Among 13 crystals of three elements, we searched for one with an effective electron mass of 0.626 mₑ, within 0.030 mₑ, calculating the effective electron mass with vdW-DF-cx in SIESTA for one candidate at a time. For each candidate, the band gap had been obtained in earlier calculations. These values are shown below.

```
candidate  structure  band gap (eV)
CaSn3O4           Cm            1.1
Ag3SBr            R3            0.8
WSeS           P-6m2            0.8
MgGeAs2       Pna2_1            0.6
GeC2O6            C2            3.9
MgPbO2          P4mm            1.6
Bi4SeS5       P2_1/m            0.9
Sc2I3Br3          R3            1.9
Mg5Zn2S7        Immm            1.0
Sc2AlN3        I-4m2            2.1
InAlSb2          R3m            0.3
Ge4Se3S           Pm            0.7
ZrHf3O8        I-42m            4.3
```

Previous results on crystals of three elements showed the band gap and the effective electron mass mostly rising together, those with a larger band gap having a larger effective electron mass. This guided the search.

The calculation for ZrHf3O8, the first candidate, yielded 0.856 mₑ. Since the value exceeded the target, the next candidate was chosen with a smaller band gap. The calculation for GeC2O6 (3.9 eV) yielded 0.768 mₑ. This result was too high, so a crystal with a smaller band gap was taken next: Sc2AlN3, with 2.1 eV, gave 0.643 mₑ. The result met the target of 0.626 mₑ within the tolerance, and this crystal was taken as the one sought.